The task is to find, among 9 crystals that contain indium, a crystal with a maximum zone-centre phonon frequency without LO shift of 646 cm⁻¹, to within 10 cm⁻¹. Each candidate is calculated separately with SevenNet-l3i5+D3(BJ) in SevenNet 0.13.0.

The following table gives the bulk modulus of the candidates, taken from earlier calculations.

```
candidate	structure	bulk modulus (GPa)
AlGaIn2S6	R3	83
Ga3In3Se4S2	Cm	29
Ga3In2SbAs4	R3m	56
In2Cd3SnO8	Cm	121
ScInCdO4	R3m	138
Sc3AlIn2N6	Cm	201
InCu2BSe4	I-4	70
ScGa2InO6	P-3m1	178
In5AsP4	R3m	66
```

Earlier results for crystals that contain indium suggest a rule. Those with a higher bulk modulus mostly show a higher maximum zone-centre phonon frequency without LO shift, and this steers the choice.

Starting with InCu2BSe4, we get 555 cm⁻¹. We need a higher value and therefore a higher bulk modulus. The next candidate, AlGaIn2S6 (83 GPa), yields 354 cm⁻¹. The result for AlGaIn2S6 moved away from the target, against the rule of thumb. The bulk modulus is therefore not all that counts, and the search goes on. Since the value is below the target, the next choice is ScGa2InO6, whose bulk modulus is higher at 178 GPa. The result is 644 cm⁻¹. This crystal is the one that was looked for, and the search ends.